Selecting from crystals that contain arsenic a crystal with a wanted transverse speed of sound

Among 12 crystals that contain arsenic, we seek a transverse speed of sound of 6.1 km/s, within 0.2 km/s. Each trial is one GFN1-xTB calculation in tblite 0.8.0. Each candidate's mean atomic mass is available from the start:

```
candidate      structure  mean atomic mass (u)
B4AsP3               R3m                  26.4
Al6SbAsP4             Cm                  40.2
Al3AsP2            I-4m2                  36.3
GaIn3AsN3             Cm                  66.4
AlGa4As3P2            Cm                  59.3
AlB4As4N             R3m                  38.4
AlGa3In2As3P3         Cm                  65.3
AlGa2As3            C222                  65.2
Al2Ga4As5N          P3m1                  60.1
AlIn2AsP2           P3m1                  65.6
Al2In3AsP4            Cm                  59.7
B4AsP3             P-43m                  26.4
```

Earlier results for crystals that contain arsenic show that a higher mean atomic mass mostly goes with a lower transverse speed of sound. This guides the choice. The search begins with Al2In3AsP4, giving 2.6 km/s. Too low, so the next pick has a lower mean atomic mass: B4AsP3 (R3m), 26.4 u, giving 6.1 km/s. The search ends here: this crystal is the one sought, after two runs.